## Tuning the strain normal to the plane of ReO3 (ReO3 type) by biaxial strain in the (001) plane

The aim is to find the biaxial strain in the (001) plane that gives ReO3 (ReO3 type) a strain normal to the plane of 0.384 %, to within 0.040 %. Runs with PBE in SIESTA settle the question. Runs are available only at the following settings: -2.4, -1.2, +1.2 and +2.4 %.

The first run, at +2.4 %, gives -0.359 %. The value so far is too low. Since a crystal that is stretched in a plane usually gets thinner across it, the next setting to try is -1.2 %, and it gives 0.195 %.

A linear estimate from the last two runs points to about -2.4 %. The run is made at -2.4 %, the nearest available setting, and yields 0.397 %. That is within the tolerance of the target, so the search ends after three runs in total.

The table below lists all of these runs in the order in which they were made.

```
strain (%),normal strain (%)
2.4,-0.359
-1.2,0.195
-2.4,0.397
```